# Screening of crystals that contain indium by effective electron mass

Sought: a crystal among 8 crystals that contain indium whose effective electron mass is 0.100 mₑ, within 0.005 mₑ. The effective electron mass is obtained with PBEsol in VASP, for one candidate at a time. The geometries were taken from an earlier relaxation with r2SCAN. The band gap of each candidate, known from earlier calculations, is listed in the following table.

```
candidate          band gap (eV)
Al3InSb2P2 (R3m)             0.4
GaInO3 (R-3c)                1.5
ScInO3 (R-3c)                1.9
LuInO3 (R-3c)                1.3
Al5InSbAs3P2 (P1)            1.2
ScInN2 (P3m1)                1.4
YSc2In2N5 (Imm2)             0.9
AlInO3 (R-3c)                2.1
```

A trend known from earlier results for crystals that contain indium was used: a larger band gap mostly goes with a larger effective electron mass.

The calculation for the first candidate, ScInN2, yields 0.198 mₑ. The last value lies above the target. Moving to a smaller band gap, YSc2In2N5 (0.9 eV) is calculated, and 0.277 mₑ is obtained. With YSc2In2N5, the search moves away from the target, contrary to the rule of thumb. The band gap is therefore not decisive on its own. The search is continued. Since the value is too high, a candidate with a smaller band gap is chosen. Al3InSb2P2 (0.4 eV) gives 0.100 mₑ. The target of 0.100 mₑ is matched within the tolerance by this crystal, and the search was closed after three runs.